I search 8 crystals of space group Pm for a Debye temperature of 361 K, within 6 K, calculating each candidate in turn with SevenNet-l3i5 in SevenNet.

The candidates and their known mean atomic mass are as follows.

```
candidate    mean atomic mass (u)
Si3Ge11Sn2                   70.0
Zn2Cd2Se3S                   78.1
Ni3PdSi4                     49.4
PdPtSiGe                    100.6
BaCaHf2O6                    63.0
Al5GaSb3As3                  66.2
LaLuY2O6                     58.8
CrFeCoMo3B4                  49.8
```

The choice follows what earlier results show for crystals of space group Pm, namely that the Debye temperature tends to fall as the mean atomic mass rises.

1. The first candidate is Si3Ge11Sn2, with a Debye temperature of 270 K.
2. Since this falls short, the next candidate should have a lower mean atomic mass. I choose LaLuY2O6, at 58.8 u, and get 333 K.
3. Linear estimate from the last two runs: a mean atomic mass of about 53.8 u. Of those left, CrFeCoMo3B4 (49.8 u) is nearest and gives 571 K.

After three runs, I stopped the search at this point. The results so far and the rule guiding the search place the wanted crystal at a mean atomic mass between 49.8 u and 58.8 u, yet none of the candidates I have not tried falls in that interval. The closest result was that of LaLuY2O6, at 333 K.